The task is to pick, from 12 crystals that contain arsenic, a crystal whose basal-plane lattice thermal conductivity at 300 K is 16.5 W/(m K), give or take 1.0 W/(m K). Each candidate is calculated in turn with r2SCAN, using the unnamed code.

We already know the mean atomic mass of every candidate. It is shown in the table below.

```
candidate    structure  mean atomic mass (u)
Al2GaIn2As5        R3m                  72.8
In3SbAsP          P3m1                  95.4
Al3SbAsP          P3m1                  51.4
Ga3SbAsP          P3m1                  72.8
In3AsP2          P-4m2                  80.2
AlIn5As2P4        P3m1                  72.9
Al7Sb2As2P3        R3m                  48.2
CdSnAs2          I-42d                  95.2
In2CuAsTe2       I-4m2                 103.9
Ga3AlAs4          P3m1                  67.0
Ga2In5As7          R3m                  88.4
AlGa3InAs5         R3m                  72.6
```

Among crystals that contain arsenic, a higher mean atomic mass mostly goes together with a lower basal-plane lattice thermal conductivity at 300 K, as earlier results show. This gives us a useful hint for choosing the next candidate.

To begin, we calculate Ga3AlAs4 and obtain a basal-plane lattice thermal conductivity at 300 K of 38.8 W/(m K).

Since the value exceeds the target, the next candidate should have a higher mean atomic mass. The calculation for In2CuAsTe2, whose mean atomic mass is 103.9 u, gives 9.8 W/(m K).

From a straight line through the two most recent results, we aim for a mean atomic mass of about 95.4 u. The nearest candidate left is In3SbAsP, at 95.4 u, and the calculation gives 13.4 W/(m K).

A linear estimate from the last two results suggests a mean atomic mass of about 88.1 u. Among the crystals still left, Ga2In5As7 is nearest, at 88.4 u. Its result is 15.8 W/(m K).

Because this result is within the tolerance, this crystal is the one we were looking for.